This search uses WC in SIESTA 5.4.2 to find out at which biaxial strain in its plane the electron affinity of GaS (single layer) comes to 4.1 eV, within 0.1 eV. For this, the options are -1.2, 0, +1.2 and +2.4 %, with nothing outside that list.

The first run, at 0 %, gives 3.6 eV.
The result falls short of the target. To see which way to go, a second run at +2.4 % follows, giving 4.0 eV.
Close enough to 4.1 eV, so no further runs are needed.